The aim is to identify the thickness of a film with (110) faces for which the electron affinity of ZnS (zinc blende) equals 3.69 eV to within 0.02 eV. This is addressed by calculations with GPAW at the PBEsol level. Runs can be carried out at 3.8, 7.6, 11.4 and 15.2 Å and at no other settings.

Starting at 15.2 Å, the calculation yields 3.76 eV. A value that was too high was obtained at the extreme setting used first, so that only one side of the range was left to be searched. The calculation with 7.6 Å gave 3.60 eV. With the target between the values obtained at 7.6 Å and 15.2 Å, the next run is placed at 11.4 Å and gives 3.70 eV. Since the deviation from 3.69 eV is within the tolerance, this setting was accepted and the search was terminated after three runs.